Identifying a crystal with the target density of states near the Fermi level among crystals of space group Pmmm

Which of 12 crystals of space group Pmmm has a density of states near the Fermi level of 0.6 states/eV per atom within 0.1 states/eV per atom? The density of states near the Fermi level is calculated with WC in SIESTA 5.4.2, one candidate at a time. The structures had been relaxed with PBE before these calculations. Each candidate's mean atomic mass, already known, is listed in the table.

| candidate | mean atomic mass (u) |
|---|---|
| MnNi2Pt | 92 |
| LiLaGeP2 | 56 |
| Ti2NbRu4Mo | 86 |
| LiLaSnP2 | 65 |
| MnRu3 | 90 |
| LiLaPbP2 | 83 |
| Co2PdPt | 105 |
| FeNi2Pt | 92 |
| FeCoNiPd | 70 |
| LiLaMgP2 | 46 |
| FeCoNiRe | 90 |
| MnNi3 | 58 |

The choice uses the trend found earlier for crystals of space group Pmmm: a higher mean atomic mass mostly comes with a higher density of states near the Fermi level.

For the first candidate, MnRu3, the density of states near the Fermi level is 1.1 states/eV per atom. A lower mean atomic mass should lower the result, so LiLaSnP2 (65 u) is calculated next, giving 0.3 states/eV per atom. A linear estimate from the last two results places the target at a mean atomic mass of about 74 u. The closest remaining candidate is FeCoNiPd, at 70 u, which gives 0.8 states/eV per atom. The search stopped without a match. A mean atomic mass between 65 u and 70 u would be expected from the results and the guiding rule, but no candidate left to try falls in that range. The value closest to it was 0.8 states/eV per atom, obtained for FeCoNiPd.